Which of 11 crystals of three elements has a density of 5.1 g/cm³, to within 0.1 g/cm³? I answer it with LDA in JDFTx, one candidate after another.

Each candidate's mean atomic mass, already known beforehand, is in the table below.

| candidate | structure | mean atomic mass (u) |
|---|---|---|
| CsCdF3 | cubic perovskite | 60.46 |
| BaHCl | P4/nmm | 57.93 |
| CsPbBr3 | cubic perovskite | 115.96 |
| BaLiF3 | cubic perovskite | 40.25 |
| CaHCl | P4/nmm | 25.51 |
| Nb2AlC | P6_3/mmc | 56.20 |
| KMnF3 | cubic perovskite | 30.21 |
| MnH2O2 | P-3m1 | 17.79 |
| SrHI | P4/nmm | 71.84 |
| KMgF3 | cubic perovskite | 24.08 |
| ZnSiP2 | I-42d | 38.85 |

I let earlier results for crystals of three elements guide the choice. In those, the density is mostly higher where the mean atomic mass is higher.

First comes ZnSiP2. Its density is 3.6 g/cm³. Since the result lies below the target, I pick SrHI, whose mean atomic mass is higher at 71.84 u. It gives 5.1 g/cm³. SrHI comes out at 5.1 g/cm³, close enough to 5.1 g/cm³, after two runs.